Which of 12 crystals of space group I4/mmm that contain bismuth has a volume per atom of 33.38 Å³, within 0.80 Å³? The volume per atom is calculated for one candidate at a time, with PBE in Quantum ESPRESSO. The following table gives the known mean atomic mass of each candidate.

| candidate | mean atomic mass (u) |
|---|---|
| SrFe2Bi2 | 123.45 |
| Bi2TeO2 | 115.51 |
| BaMnBiP | 108.06 |
| NaLaBi | 123.63 |
| InBi2N3 | 95.80 |
| CsLaBi | 160.27 |
| Bi2SeO2 | 105.79 |
| BaLaBi | 161.74 |
| Bi4As | 182.17 |
| SrLaBi | 145.17 |
| NaYBi | 106.96 |
| CsMn2Bi2 | 132.15 |

In the earlier results for crystals of space group I4/mmm that contain bismuth, the volume per atom was mostly larger for crystals whose mean atomic mass is higher. This trend guided the order in which candidates were examined.

SrLaBi is calculated first. A volume per atom of 36.96 Å³ is obtained. The last value lies above the target. Moving to a lower mean atomic mass, CsMn2Bi2 (132.15 u) is calculated, and 33.66 Å³ is obtained. CsMn2Bi2 meets the target with 33.66 Å³, after two runs.